### Candidates for a given lattice parameter a from crystals of space group P3m1

The question is which of 11 crystals of space group P3m1 has a lattice parameter a of 4.1300 Å, within 0.0400 Å. The lattice parameter a is calculated one candidate at a time with rev-vdW-DF2 in VASP. The following table gives the mean atomic mass of all candidates. These values were available before the search.

```json
[
  {"candidate": "AuGe2SbO5", "mean atomic mass (u)": 60.44},
  {"candidate": "PtSeO", "mean atomic mass (u)": 96.68},
  {"candidate": "SiGe2PbTe5", "mean atomic mass (u)": 113.17},
  {"candidate": "GePbCS", "mean atomic mass (u)": 80.98},
  {"candidate": "GeIBr", "mean atomic mass (u)": 93.14},
  {"candidate": "Ti2Sn2Se7S", "mean atomic mass (u)": 76.50},
  {"candidate": "GaGe2BiTe5", "mean atomic mass (u)": 118.00},
  {"candidate": "HgBiS2", "mean atomic mass (u)": 118.42},
  {"candidate": "Zn2SnTe3", "mean atomic mass (u)": 105.38},
  {"candidate": "YAl2BN4", "mean atomic mass (u)": 26.21},
  {"candidate": "Ga7InSe7S", "mean atomic mass (u)": 74.23}
]
```

The choice of candidates follows a trend seen in earlier results for crystals of space group P3m1. In these, a higher mean atomic mass usually comes with a larger lattice parameter a. The first candidate is GePbCS. Its lattice parameter a comes out as 3.2425 Å. The target is higher than this result. A candidate with a higher mean atomic mass is therefore chosen. HgBiS2, at 118.42 u, gives 4.5345 Å. A straight line through the last two results puts the target at a mean atomic mass of about 106.70 u. Of the crystals left, Zn2SnTe3 comes nearest with 105.38 u, and it gives 4.3536 Å. The target is estimated at a mean atomic mass of about 89.26 u by a straight line through the last two points, and GeIBr, with 93.14 u, is the closest remaining choice. It gives 4.1353 Å. This is the crystal that was looked for. No further candidates need to be checked.